# Biaxial strain in the (001) plane needed for a chosen in-plane stress in MgS (rock salt)

We look for the biaxial strain in the (001) plane at which MgS (rock salt) has an in-plane stress of -2.56 GPa. A deviation of up to 0.50 GPa is accepted. Each run is a PBEsol calculation with VASP. Only the settings -3, -1.5, +1.5 and +3 % are available for runs.

The search begins at -3 %, with a result of -6.33 GPa. So far the result is too low. From physics, more stretching needs more tensile stress. The next setting is chosen on the side this points to. -1.5 % gives -2.87 GPa. This matches -2.56 GPa within the tolerance. No further runs are needed.